We look for a crystal among 9 crystals that contain fluorine whose volume per atom is 11.91 Å³, to within 0.20 Å³. Candidates are calculated one by one with PBE+U in VASP 6.6.1.

Before the search, we already know the mean atomic mass of each candidate, as listed below.

```
candidate,structure,mean atomic mass (u)
Li6TiCr2F18,P-3m1,19.83
VCoO2F2,Ama2,29.98
Rb2Zn3NiF10,P-1,38.48
V8Co2O15F5,Amm2,28.68
Cs2ZrCo3F12,R-3m,42.32
VAgF4,C2/c,39.13
CdNiCuF6,P-31c,38.74
Sr2MnF6,Cmce,38.24
Be3TlNiF9,P-6c2,32.94
```

Among crystals that contain fluorine, a higher mean atomic mass has mostly gone with a larger volume per atom in earlier results. We use this to pick the next candidate. Starting with VAgF4, we obtain 15.47 Å³. The value is too high, which points to a lower mean atomic mass. The next choice, V8Co2O15F5 at 28.68 u, yields 10.86 Å³. Drawing a straight line through the last two results, we expect the target near a mean atomic mass of 31.06 u. VCoO2F2, with 29.98 u, is the nearest remaining candidate and gives 11.39 Å³. Too low. Moving to a higher mean atomic mass, the search takes Be3TlNiF9, at 32.94 u, which returns 13.74 Å³. The search ends here without a match. Judging by the results so far and the rule that guided the search, the crystal we are looking for should have a mean atomic mass between 29.98 u and 32.94 u, but none of the candidates not yet computed falls in that range. The closest result came from VCoO2F2, at 11.39 Å³.